For 12 crystals of space group R-3m that contain oxygen, PBEsol calculations in VASP 6.6.1 determine the mean nearest-neighbour distance one crystal at a time until one matches 2.1456 Å within 0.0100 Å. Below, we list the mean atomic mass that is already known for each candidate.

| candidate | mean atomic mass (u) |
|---|---|
| Li2TaCo3O8 | 35.7 |
| ScNbO2 | 42.5 |
| K2CdSe2O6 | 40.4 |
| Li2NbCo3O8 | 29.4 |
| Mo2As2O | 71.5 |
| BaHgO2 | 92.5 |
| Cu2SeO | 55.5 |
| Sc2O3 | 27.6 |
| Mg6ZnO7 | 23.1 |
| MgNi4O8 | 29.8 |
| Mg3ZnSn2O8 | 36.0 |
| Li2VCo3O8 | 26.4 |

Among crystals of space group R-3m that contain oxygen, a higher mean atomic mass mostly goes with a larger mean nearest-neighbour distance, according to earlier results. The search uses this to pick candidates. K2CdSe2O6 comes first and gives a mean nearest-neighbour distance of 1.9662 Å. To raise the value, the next candidate is Mo2As2O, with a higher mean atomic mass of 71.5 u. It gives 2.1085 Å. Since the value is too low, we move to a higher mean atomic mass and calculate BaHgO2 (92.5 u), which yields 2.1492 Å. With this result inside the tolerance, the search is complete.